rev-vdW-DF2 calculations in VASP 6.6.1 are used to find at which biaxial strain in the (0001) plane the density of BP (P6_3/mmc) equals 2.04 g/cm³, within 0.01 g/cm³. Calculations can be carried out only at the following settings: -1.5, -0.75, 0, +0.75 and +1.5 %.

A first run at 0 % yields 2.01 g/cm³. So far the result is too low, and stretching a crystal usually lowers its density. This points to -0.75 % as the next setting, which yields 2.04 g/cm³. This meets the target of 2.04 g/cm³ within the tolerance, and no further runs are needed after two runs.